The minimum direct gap of Cl (Cmce) versus the pressure, and where it meets the target

Using LDA in Elk, I searched for the pressure at which Cl (Cmce) has a minimum direct gap of 2.43 eV, within 0.01 eV. All calculations start from structures already relaxed with HSE06+D3. Settings other than 0, 1.5, 3 and 6 GPa could not be run, so only those values are covered.

I began at 0 GPa and got 2.49 eV. With the first run at the end of the range already too high, the search could only move one way. Running 1.5 GPa gave 2.43 eV. That matches 2.43 eV within tolerance, so the search is done.